At which biaxial strain in its plane does the mean nearest-neighbour distance of WSeS (single layer) come to 2.448 Å, within 0.001 Å? Runs with PBEsol in CP2K were made to find out. The set of settings was fixed in advance at -2, -1, 0, +1 and +2 %, so runs could be made at these values only.

The run at −2 % came first and gave 2.436 Å. The result up to this point was too low, and stretching a crystal usually moves its atoms apart. The search therefore went on with 0 %, which gave 2.448 Å. The result fell within the tolerance, and no further runs were needed.